**Selecting from crystals of space group Pmm2 by effective electron mass**

Which of 9 crystals of space group Pmm2 reaches an effective electron mass of 0.21 mₑ, within 0.02 mₑ? We answer this with r2SCAN in the unnamed code, calculating one candidate at a time. The table below shows the band gap of each candidate, as found in earlier calculations.

```
candidate     band gap (eV)
TiSnPb2O6               2.7
MgZn5S6                 2.8
ZnCdSeS                 1.5
AlGa2InSb4              0.5
HfSnPb2O6               2.9
ZrTiGe2O6               1.9
BaSrZr2O6               3.8
ZrSnPb2O6               2.8
Cs2Cd2Br3Cl3            1.7
```

Earlier results for crystals of space group Pmm2 show that those with a larger band gap mostly have a larger effective electron mass. This guides the choice among the candidates. The search begins with AlGa2InSb4, which gives 0.04 mₑ. That is too low, so the next candidate has a larger band gap: ZnCdSeS, at 1.5 eV. It gives 0.14 mₑ. A linear estimate through the last two results gives a band gap of about 2.2 eV for the target. ZrTiGe2O6, at 1.9 eV, comes closest among those left and yields 0.44 mₑ. From a straight line through the last two points, the target lies at a band gap near 1.6 eV. The nearest remaining crystal, Cs2Cd2Br3Cl3 at 1.7 eV, returns 0.23 mₑ. This is the crystal the search looks for, so the search stops.